The aim of this part was to find the strain along [001] under uniaxial stress at which the transverse strain of Si9Sn (I-4m2) reached 0.278 %, within 0.030 %. To answer this, calculations were run with PBEsol in Quantum ESPRESSO. We were able to run the calculations at -1, -0.5, +0.5 and +1 % and at no other settings.

A first run was made at -0.5 %. It gave 0.146 %. At this point the value was too low. From physics, a crystal that is stretched in one direction usually shrinks across it. Following this, -1 % was run next and gave 0.294 %. This result was close enough to the target of 0.278 %, and the search was stopped after two runs.